Using r2SCAN in VASP 6.6.1, I calculate the minimum optical phonon frequency of one candidate at a time, looking among 8 crystals of space group P2_13 for a value of 104 cm⁻¹ within 2 cm⁻¹. For each candidate, the mean nearest-neighbour distance is already known from earlier calculations:

\begin{tabular}{lr}
\hline
candidate & mean nearest-neighbour distance (Å) \\
\hline
IrSi & 2.4687 \\
CoGe & 2.3524 \\
IrSbS & 2.4847 \\
CoSi & 2.2937 \\
IrSbTe & 2.6667 \\
OsSi & 2.3757 \\
RuSi & 2.3802 \\
RhSi & 2.4829 \\
\hline
\end{tabular}

Earlier results for crystals of space group P2_13 show that those with a larger mean nearest-neighbour distance mostly have a lower minimum optical phonon frequency. I use this to guide the choice.

1. The first candidate is OsSi, and its minimum optical phonon frequency comes out as 124 cm⁻¹.
2. Too high. I pick IrSi, with a larger mean nearest-neighbour distance of 2.4687 Å, and get 118 cm⁻¹.
3. The result is above the target. Next is IrSbS, whose mean nearest-neighbour distance is larger at 2.4847 Å. It gives 110 cm⁻¹.
4. Above the target, so the next candidate should have a larger mean nearest-neighbour distance. IrSbTe, at 2.6667 Å, gives 95 cm⁻¹.

After four runs, I find no untried candidate with a mean nearest-neighbour distance between 2.4847 Å and 2.6667 Å, which is the range where the results so far and the search rule place the wanted crystal. The closest result was that of IrSbS, at 110 cm⁻¹.